The task: find among 10 crystals that contain magnesium one whose bulk modulus is 58.4 GPa, within 5.0 GPa. I worked through the candidates one at a time with SevenNet-l3i5+D3(BJ) in SevenNet.

Before choosing, it helps to look at the volume per atom of the candidates, which earlier calculations have already supplied. The table below gathers them.

```
candidate            volume per atom (Å³)
Mg2SbI (R3m)                         33.3
Mg3Zn2CdTe6 (Cm)                     31.8
MgZnSi2O6 (Pmc2_1)                    8.3
Mg6Zn4CdHgO12 (P1)                   12.8
MgZn2Cd3Te6 (P3m1)                   32.3
Mg4ZnCdO6 (Pm)                       10.1
Li2MgSb2O7 (I4/mmm)                  11.5
Sr3MgO4 (Pm-3m)                      15.6
Mg2SiGeN4 (Pc)                       11.2
MgCdSe2 (I-42d)                      27.3
```

To pick the next candidate, I leaned on a pattern seen in earlier results for crystals that contain magnesium: where the volume per atom is larger, the bulk modulus is mostly lower. I started with MgZn2Cd3Te6, which gives 41.1 GPa. The result is below the target, so I picked Mg3Zn2CdTe6, whose volume per atom is smaller at 31.8 Å³. It gives 42.4 GPa. That is too low, so next comes a crystal with a smaller volume per atom: MgCdSe2, with 27.3 Å³. It gives 48.4 GPa. Falling short of the target, I turned to a crystal with a smaller volume per atom, Sr3MgO4 at 15.6 Å³. It gives 93.5 GPa. After four runs, the search ends without a match. Going by the results so far and the rule I used to steer the search, the crystal I was after should have a volume per atom between 15.6 Å³ and 27.3 Å³. Yet none of the candidates I had not tried falls in that range. The closest I came was MgCdSe2, at 48.4 GPa.